Our candidates are 17 films that contain iron. The goal is a net spin moment per atom of 2.18 μB, within 0.08 μB. Each calculation uses PBE in SIESTA and covers one crystal. We did not relax the structures with the same method. That step was done with PBEsol. The table below lists the density of states near the Fermi level for every candidate, taken from earlier calculations.

```
candidate       crystal structure                    film  DOS within 0.2 eV of the Fermi level (states/eV per atom)
FePt2Mo(110)               P4/mmm                   3.8 Å                                                       0.85
MnFeCo2(010)                 Imm2                   4.0 Å                                                       0.91
Fe3Pt(111)             Cu3Au type                   4.2 Å                                                       1.16
Fe3Ni(111)             Cu3Au type                   4.0 Å                                                       1.11
Fe3Pt3Ge2(111)                  –  8 Å, Pt at the surface                                                       0.64
Fe2CoPt(110)                 Pmmm                   8.5 Å                                                       0.85
CrFeSi2(001)                 P2_1                  13.5 Å                                                       0.76
KFe2As2(101)               I4/mmm                   7.1 Å                                                       0.77
Fe2NiRu(110)               P4/mmm                   8.4 Å                                                       1.33
FeCoB(110)                   Fmmm                   7.1 Å                                                       0.73
FeCu(11-20)                  R-3m                   8.7 Å                                                       0.77
FePd(11-20)                  R-3m                   6.7 Å                                                       0.90
Fe3Co2Ni(100)                Cmmm                   7.6 Å                                                       0.90
FeNiB2(010)                     –  7 Å, Fe at the surface                                                       0.55
FeCo4(100)                   C2/m                  10.7 Å                                                       0.96
ZnFeNi2(110)                 Pmmm                   4.1 Å                                                       0.51
Fe3Si(110)                  Fm-3m                   5.9 Å                                                       0.91
```

Earlier results for films that contain iron show that those with a higher density of states near the Fermi level mostly have a larger net spin moment per atom. We use this to guide the choice.

We start with Fe3Si(110). The result is 1.57 μB. The result is too low. We move to a higher density of states near the Fermi level and take Fe3Ni(111) (1.11 states/eV per atom). It gives 2.19 μB. The search is over after two runs: this crystal is the one we were looking for.